At what strain along [010] under uniaxial stress does the minimum direct gap of SiGeO4 (Cmmm) reach 2.53 eV, within 0.01 eV? Calculations with PBE in ABINIT answer this. The settings that can be computed are 0, +1, +2 and +3 %.

First run: 2.68 eV at 0 %. The search began at the end of the range. That first value was too high. So the remaining settings all lie on one side. Next comes +1 %, which gives 2.60 eV.

The last two points, joined by a straight line, meet the target at about +1.9 %. The closest setting on offer is +2 %. There the value is 2.52 eV. The result meets the target within the tolerance. No further runs are needed.

The complete set of runs is tabulated here in sequence.

| strain (%) | minimum direct gap (eV) |
|---|---|
| 0 | 2.68 |
| 1 | 2.60 |
| 2 | 2.52 |